Mean nearest-neighbour distance of SnO (single layer) as a function of biaxial strain in its plane

For SnO (single layer), the question is which biaxial strain in its plane gives a mean nearest-neighbour distance of 2.3151 Å within 0.0030 Å. Each run is a PBE calculation in VASP. The entries for this crystal cover 0, +1.5, +3 and +6 % and no other settings.

Starting at 0 %, the run gives 2.2574 Å.

The value so far is too low. Since stretching a crystal usually moves its atoms apart, the next run uses +3 %, which gives 2.2871 Å.

By linear estimate from the last two runs, the target lies near +5.8 %. The run at +6 %, the closest setting available, gives 2.3163 Å.

The result lies within the tolerance, and the search stops here.